This page records a search for the pressure that brings the Fermi velocity of CoRh (R-3m) to 3.67 ×10⁵ m/s (tolerance 0.01 ×10⁵ m/s), using PBE+rVV10L as implemented in VASP. The geometries were taken from an earlier relaxation performed with PBEsol. Calculations are available only at 0, 4, 8 and 12 GPa.

The search begins at 0 GPa, where the result is 3.57 ×10⁵ m/s. The value from the first run, taken at an end of the range, was too low. Since the search cannot go further in that direction, it proceeds to 8 GPa, where the value is 3.64 ×10⁵ m/s.

The last two runs, joined by a straight line, point to approximately 11.4 GPa. At 12 GPa, the closest available setting, the value is 3.67 ×10⁵ m/s. The tolerance is satisfied with this run, which concludes the search after three runs.